The question is which share of Si replaced by Ge brings the density of Si3N4 (P6_3/m) to 5.2 g/cm³, within 0.1 g/cm³. Each run uses PET-OMat-S+D3(BJ) in UPET 0.3.1. The search is limited to runs at 0, 33.3, 50, 83.3 and 100 %.

The search starts at 50 % and gets 4.3 g/cm³.

Too low so far. With a single run the direction is unknown, so 0 % is tried next: 3.2 g/cm³.

On a straight line through the last two points, the target lies at about 91 %. A run at the nearest setting, 83.3 %, gives 4.9 g/cm³.

The last two runs, joined by a straight line, point to about 98 %. 100 % is the closest available and gives 5.2 g/cm³.

That is close enough to 5.2 g/cm³, within tolerance, so no further run is made.